At what biaxial strain in the (0001) plane does the density of Al6PN5 (P3m1) come to 3.02 g/cm³, within 0.01 g/cm³? To answer this, we ran calculations with PBEsol in the unnamed plane-wave code at a sequence of settings. Only the settings -2, -1, 0, +1 and +2 % were available for runs, and no values between them have been computed.

The first run, at +1 %, gave 3.06 g/cm³.

Since stretching a crystal usually lowers its density, and the value found so far was too high, the search shifted to +2 %, where the result was 3.02 g/cm³.

Since this is within the tolerance, the search was complete.